Calculations with PBEsol in VASP 6.6.1 were used to find the strain along [001] under uniaxial stress at which the mean nearest-neighbour distance of Si5GeN8 (Pm) came to 1.739 Å, to within 0.001 Å. Runs were available for -1.2, 0, +1.2 and +2.4 %, and only for these.

The search began at 0 %, which gave 1.742 Å. It is known that stretching a crystal usually moves its atoms apart. With the value too high, −1.2 % was chosen next and gave 1.738 Å. With this the target of 1.739 Å was met within the tolerance, and the search stopped.